From 12 crystals that contain magnesium, a crystal with a longitudinal speed of sound of 4.77 km/s, within 0.20 km/s, is to be found. Candidates are calculated singly with PBE in VASP 6.6.1.

Each candidate is listed below together with its known mean atomic mass.

```
candidate       structure  mean atomic mass (u)
MgZnSiGeO6             R3                    29
Mg5Se3S2            I-4m2                    42
Mg2SnO4              Pbam                    33
SrMg            CsCl type                    56
Mg4ZnO5              I4/m                    24
MgZnSe2              P3m1                    62
Mg2Zn2SiGeO8         Imm2                    29
MgSe          zinc blende                    52
Mg2Cd2Te3Se           R3m                    92
MgPbTeSe              R3m                   110
Mg3SnSe4            Pm-3m                    63
BaMgTi2O6            Pmm2                    35
```

Among crystals that contain magnesium, a higher mean atomic mass has mostly been found together with a lower longitudinal speed of sound in earlier calculations, and the search is guided accordingly. The first candidate is Mg2Cd2Te3Se, with a longitudinal speed of sound of 3.45 km/s. Since the value is too low, Mg3SnSe4 is calculated next for its lower mean atomic mass of 63 u. The result is 4.70 km/s. With 4.70 km/s, Mg3SnSe4 meets the target of 4.77 km/s. In all, two runs were made.